For CoNi2Pt3 (C2/m), the mean nearest-neighbour distance should come to 2.6185 Å, within 0.0030 Å. Calculations with SevenNet-l3i5 in SevenNet determine the biaxial strain in the (001) plane needed. Calculations are available only at the following settings: -1.5, -0.75, 0, +0.75 and +1.5 %.

We start at 0 % and obtain 2.6064 Å. So far the result is too low. It is known that stretching a crystal usually moves its atoms apart. The search therefore continues with +1.5 % and obtains 2.6319 Å. The linear estimate from the last two runs is about +0.71 %. We take +0.75 %, the nearest setting available, and obtain 2.6194 Å. The result is close enough to the target of 2.6185 Å, and the search stops here.